Calculations with PET-OMAD-S in UPET 0.3.1 were run to find the biaxial strain in the (001) plane that brings the density of K2NbSbO6 (P4/mmm) to 5.241 g/cm³, within 0.010 g/cm³. At present, runs can be set up at -2.4, -1.6, -0.8 and 0 % only.

The first run, at 0 %, gives 5.101 g/cm³. It is known that stretching a crystal usually lowers its density. As the current value is too low, the next setting is -0.8 %, and it gives 5.170 g/cm³. The last two runs, joined by a straight line, point to about -1.62 %. Taking the nearest setting, -1.6 %, gives 5.240 g/cm³. The target of 5.241 g/cm³ is met within the tolerance, and no further runs are needed.

Below, the runs appear in the sequence in which they were carried out.

```
strain (%),density (g/cm³)
0,5.101
-0.8,5.170
-1.6,5.240
```